We search 12 crystals of space group P3m1 for an effective hole mass of 0.275 mₑ, within 0.020 mₑ, calculating one candidate at a time with LDA in GPAW. Earlier calculations already give the minimum direct gap of each candidate, so we list them here.

```
candidate  minimum direct gap (eV)
ZnCd5Te6                       0.6
SiPbC2                         0.5
InAlN2                         1.1
GaB2As2P                       1.3
HfPI                           1.9
SrAlSiH                        1.3
ZnBeTeSe                       1.3
MgCdHgS3                       0.7
W2Se3S                         1.4
Hf3SnO8                        3.9
AlGaInP3                       1.1
Zn3BeS4                        2.6
```

We lean on a trend from earlier results. In crystals of space group P3m1, the ones with a larger minimum direct gap mostly show a larger effective hole mass, and that tells us where to look.

1. The first candidate is W2Se3S, which gives 0.799 mₑ.
2. That is too high, so we pick a crystal with a smaller minimum direct gap: SiPbC2, at 0.5 eV, which gives 0.276 mₑ.

This crystal meets 0.275 mₑ, and we need to look no further.